The question addressed is which biaxial strain in the (110) plane gives LiCl (rock salt) a static permittivity of 12.68 to within 0.10. The answer comes from a series of PBEsol calculations in VASP. Calculations are limited to a fixed set of settings, namely 0, +0.8, +1.6 and +2.4 %.

The initial run is made at 0 % and returns 11.40. With the starting setting at the edge of what is available and its result below the target, the search can only proceed in one direction. It moves to +1.6 %, where the calculation returns 12.74. The run at +1.6 % gives 12.74, which meets the target of 12.68. In total, two runs were needed.